The aim is to find the biaxial strain in the (001) plane that gives FeCoNiCu (Pmm2) a volume per atom of 11.271 Å³, within 0.020 Å³. This is worked out with a series of calculations using CHGNet 0.3.0 in the chgnet package. Results can be obtained for -1.5, 0, +1.5 and +3 % and nothing in between.

The search opens at -1.5 %, with a result of 11.093 Å³. With the current value too low, we can use a simple physical fact. Stretching a crystal usually gives it more volume. Following this, the search moves to +1.5 % and obtains 11.424 Å³. The last two runs, joined by a straight line, reach the target at roughly +0.1 %. So the next run is at 0 %, the nearest setting available, giving 11.258 Å³. That is close enough, and the search ends.